# The effective electron mass of crystals of space group Pm and the search for a target value

This search looked for a crystal among 15 crystals of space group Pm with an effective electron mass of 0.211 mₑ, within 0.030 mₑ. The effective electron mass was computed one candidate at a time, with rev-vdW-DF2 in VASP. The following table gives the minimum direct gap of the candidates, which had been calculated earlier.

```
candidate    minimum direct gap (eV)
Sn2Pb2Se3S                      0.83
WSiP2O8                         1.29
W2Mo2Te7Se                      0.83
Ge2Sn2TeS3                      0.50
Zn3SnS4                         2.14
Ge5Sn3Se5S3                     0.74
Pb8Te2Se3S3                     0.42
Zn5Sn3TeSe7                     1.40
Ge8Te4Se3S                      0.39
Cu2C2SN2O                       2.17
PtSnSe2S2                       0.70
HfPtSe2S2                       0.67
Ag2C2SN2O                       2.34
W4Te7S                          0.73
Au2C2SN2O                       1.83
```

Earlier results showed a trend for crystals of space group Pm: those with a larger minimum direct gap mostly had a larger effective electron mass. This guided which candidate was tried. I started with W4Te7S, which gave 0.513 mₑ. To bring the value down, a candidate with a smaller minimum direct gap was needed. The choice was Pb8Te2Se3S3, at 0.42 eV, and its result was 0.368 mₑ. Because the result was too high, the search turned to a smaller minimum direct gap. Ge8Te4Se3S, with a minimum direct gap of 0.39 eV, gave 0.230 mₑ. This was the crystal that was being looked for, so the search ended.